Among 8 films with (010) faces that contain chlorine, we look for one with an ionisation energy of 7.7 eV, within 0.1 eV, calculating the ionisation energy with PBE in CP2K 2026.2 for one candidate at a time.

The following table collects the band gap for each candidate, as obtained in earlier calculations.

| candidate | crystal structure | film | band gap (eV) |
|---|---|---|---|
| NaLiCl2O8(010) | Amm2 | 6.8 Å | 5.4 |
| Sr2Cl3F(010) | – | 13 Å, F at the surface | 5.0 |
| Sr2Ca2H7Cl(010) | – | 14 Å, Cl at the surface | 3.2 |
| Sr2BrCl3(010) | – | 13 Å, Br at the surface | 4.4 |
| Ca2ClF3(010) | – | 7 Å, Cl at the surface | 5.7 |
| SrCl2(010) | – | 13 Å, Cl at the surface | 5.0 |
| KCdCl3(010) | Pnma | 8.1 Å | 3.7 |
| Sr2ICl3(010) | – | 13 Å, I at the surface | 3.7 |

Earlier results for films with (010) faces that contain chlorine show that those with a larger band gap mostly have a higher ionisation energy, and we use this to guide the choice among them. For KCdCl3(010), the first candidate, we obtain 7.2 eV. The result falls short of the target, which points to a larger band gap. We therefore take Sr2Cl3F(010) (5.0 eV) and obtain 6.5 eV. Contrary to the rule of thumb, Sr2Cl3F(010) takes us further from the target. The band gap evidently does not decide everything, and the search goes on. Since the value is too low, the next candidate should have a larger band gap. We chose Ca2ClF3(010), with 5.7 eV, and found 8.0 eV. From a linear estimate based on the last two results, the target corresponds to a band gap near 5.6 eV. The closest remaining candidate is NaLiCl2O8(010) (5.4 eV), which yields 7.7 eV. That result lies within the tolerance, which makes this crystal the one sought. The search took four runs in total.